# Films that contain platinum: a search by net spin moment per atom

Which of 11 films that contain platinum has a net spin moment per atom of 1.062 μB, within 0.060 μB? The net spin moment per atom is calculated for one candidate at a time, with PBE in FLEUR MaX-R8.1. Earlier calculations give the density of states near the Fermi level of each candidate. The table lists them.

| candidate | crystal structure | film | DOS within 0.2 eV of the Fermi level (states/eV per atom) |
|---|---|---|---|
| Fe3CoPt(0001) | – | 8 Å, Pt at the surface | 0.851 |
| MnNi6Pt(111) | – | 8 Å, Mn at the surface | 1.270 |
| Fe3Pt(111) | Cu3Au type | 6.5 Å | 1.294 |
| AlCo2Pt(110) | – | 8 Å, Pt at the surface | 1.219 |
| CoNi3Pt2(100) | C2/m | 19.2 Å | 1.346 |
| NiPdPt2(100) | – | 9 Å, Ni at the surface | 1.814 |
| FeNi2Pt(101) | – | 8 Å, Pt at the surface | 0.936 |
| CoPdPt2(100) | – | 9 Å, Co at the surface | 1.496 |
| CoNi3PdPt(100) | – | 13 Å, Pd at the surface | 1.387 |
| NiPt(110) | P4/mmm | 11.5 Å | 1.520 |
| Ni2Pt3(111) | – | 12 Å, Ni at the surface | 1.932 |

Earlier results for films that contain platinum show that a higher density of states near the Fermi level mostly goes with a smaller net spin moment per atom. We use this to choose.

The calculation for CoNi3Pt2(100) comes first. It gives a net spin moment per atom of 0.773 μB. This is too low, so we need a lower density of states near the Fermi level. AlCo2Pt(110) has 1.219 states/eV per atom. Its result is 0.770 μB. The rule of thumb did not hold for AlCo2Pt(110). Its result moved away from the target. The density of states near the Fermi level is not all that counts. The search goes on. Since the result is too low, the next candidate has a lower density of states near the Fermi level. I chose FeNi2Pt(101) (0.936 states/eV per atom), which gives 1.084 μB. The result meets 1.062 μB. This is the crystal we sought, found after three runs.